Which uniaxial strain along z gives ZrB2 (P6/mmm) a pressure of −6.5 GPa, within 0.4 GPa? Runs with PBEsol in the unnamed plane-wave code settle it. The available settings are -3, -2.5, -2, -1.5, -1, -0.5, +0.5, +1, +1.5, +2, +2.5 and +3 %, and no others can be run.

Starting at −2.5 % gives 6.4 GPa.

The value so far is too high. Since stretching a crystal lowers the pressure in it, the next setting is +1 %. It gives −2.3 GPa.

A straight line through the two latest runs points to about +2.69 %. The run at +2.5 %, closest to it, gives −5.5 GPa.

By a straight line through the last two points, the target lies at about +2.97 %. +3 % is the nearest setting and gives −6.5 GPa.

This meets the target of −6.5 GPa within the tolerance, and the search ends after four runs.